The share of Ga replaced by Al is varied for Ga2TeSeS (Cc). The aim is a median optical transition energy of 5.224 eV, with a tolerance of 0.030 eV. GPAW 26.7.0 computes each run with PBEsol. The available settings are 0, 25, 50, 75 and 100 %. No others can be used.

A run at 25 % comes first. It returns 4.789 eV. Too low. A single run cannot show the direction. The next run is at 75 %. It yields 5.091 eV. A straight line through the last two runs reaches the target at about 97 %. The nearest available setting is 100 %. It gives 5.218 eV. That lies within the tolerance. The search took three runs.